The search covers 12 crystals that contain magnesium, of which one with a refractive index of 1.46, to within 0.04, is required. Each candidate is calculated individually with PBE in Quantum ESPRESSO 7.5.

For each candidate, the minimum direct gap has been determined in earlier calculations. These values are collected below.

```
candidate         structure  minimum direct gap (eV)
MgZnO2               P4/mmm                      2.7
MgSe              rock salt                      2.4
MgZn3Se4               Pmm2                      1.4
Mg2PI                  P3m1                      2.1
MgS               rock salt                      3.6
MgAl2O4                 R3m                      4.4
MgS             zinc blende                      3.4
MgGeN2                 R-3m                      2.7
Mg4HfN4               P-43m                      2.6
MgF2               fluorite                      6.8
RbMgF3     cubic perovskite                      7.1
Mg4ZrN4               P-43m                      2.8
```

For crystals that contain magnesium, earlier results suggest that a larger minimum direct gap usually accompanies a lower refractive index, and the candidates are chosen with this in mind.

1. Mg4ZrN4 is calculated first and gives 2.42.
2. This result is too high, so a crystal with a larger minimum direct gap is taken next: MgF2, with a minimum direct gap of 6.8 eV. It gives 1.46.

This crystal thus satisfies the criterion, and the search ends here.